Out of 12 crystals with the wurtzite structure, we look for one with a lattice parameter c of 6.634 Å, within 0.080 Å, and compute the lattice parameter c one candidate at a time with MACE-MPA-0 in MACE 0.3.16. Here is the mean atomic mass for all the candidates, known before we begin:

| candidate | mean atomic mass (u) |
|---|---|
| BAs | 42.9 |
| SnC | 65.4 |
| GeSn | 95.7 |
| ZnTe | 96.5 |
| BeSe | 44.0 |
| CdTe | 120.0 |
| GaAs | 72.3 |
| BiP | 120.0 |
| AgTe | 117.7 |
| MoN | 55.0 |
| HgTe | 164.1 |
| AlN | 20.5 |

Here the mean atomic mass helps us. For crystals with the wurtzite structure, earlier results show that a higher mean atomic mass mostly means a larger lattice parameter c, so we pick candidates accordingly. We try BeSe first and find 6.046 Å. That lands too low. We choose SnC, which has a higher mean atomic mass of 65.4 u, and get 5.916 Å. For SnC, the value drifts away from the target, which tells us mean atomic mass is not the only thing that counts. We carry on with the search. Since we're below the target, we try ZnTe, with its higher mean atomic mass of 96.5 u. It gives 7.171 Å. A straight line through the last two results puts the target at a mean atomic mass of about 83.2 u. Of the crystals left, GaAs comes nearest, at 72.3 u, and gives 6.661 Å. Here we find it: this is the crystal we are after.